Which of 11 crystals of space group C2/m has a maximum zone-centre phonon frequency without LO shift of 922.33 cm⁻¹, within 20.00 cm⁻¹? To answer this, the maximum zone-centre phonon frequency without LO shift was calculated one candidate at a time using PET-MAD-S 1.6 in UPET. For each of the candidates, the mean nearest-neighbour distance had already been calculated previously, and the values are listed below.

| candidate | mean nearest-neighbour distance (Å) |
|---|---|
| Ba2LaTaO6 | 2.179 |
| ZrTi2SnS8 | 2.467 |
| Ge6TeSe5 | 2.646 |
| Tl2BiSbTe4 | 3.191 |
| Mg3Al4 | 2.893 |
| Al4RuOs | 2.592 |
| ZnPtSe2 | 2.409 |
| Cd6Te2Se3S | 2.792 |
| Li3Al2Bi2 | 2.809 |
| TiTaAl6 | 2.704 |
| WSn2O5 | 1.946 |

Previous results for crystals of space group C2/m reveal a tendency for a larger mean nearest-neighbour distance to accompany a lower maximum zone-centre phonon frequency without LO shift, and the candidates were chosen with this in mind. I started with Cd6Te2Se3S, and its maximum zone-centre phonon frequency without LO shift comes out as 220.30 cm⁻¹. Since the result is too low, I chose a crystal with a smaller mean nearest-neighbour distance next, namely WSn2O5 (1.946 Å), and it gives 927.08 cm⁻¹. That is within the tolerance, which identifies this crystal as the one being searched for.